Screening crystals that contain magnesium for a target mean nearest-neighbour distance

Among 11 crystals that contain magnesium, we look for one with a mean nearest-neighbour distance within 0.03 Å of 2.91 Å. Calculations with PBEsol+D3(BJ) in SIESTA are run for one candidate at a time.

Below, each candidate is listed with its mean atomic mass, which is known beforehand.

\begin{tabular}{lr}
\hline
candidate & mean atomic mass (u) \\
\hline
Mg3TeC (Pm-3m) & 42.5 \\
MgCd3S4 (P-43m) & 61.2 \\
MgHg3Se2S2 (R3m) & 106.0 \\
Na2MgS2 (P-4m2) & 26.9 \\
Mg4ZnO5 (Immm) & 24.3 \\
MgSe (P6\_3mc) & 51.6 \\
Mg2ZnCdS4 (Cm) & 44.3 \\
MgCdH4O4 (C2/m) & 20.5 \\
MgGeO3 (R-3c) & 29.0 \\
SrMg2Sb2 (P-3m1) & 76.0 \\
MgSiO3 (Cmcm) & 20.1 \\
\hline
\end{tabular}

Earlier results for crystals that contain magnesium show that those with a higher mean atomic mass mostly have a larger mean nearest-neighbour distance. This guides the choice.

First, Mg3TeC is calculated. The result is 2.40 Å. This is too low, so the next candidate should have a higher mean atomic mass: SrMg2Sb2, with 76.0 u. It gives 2.93 Å. Since this result lies within the tolerance, this crystal is the one sought.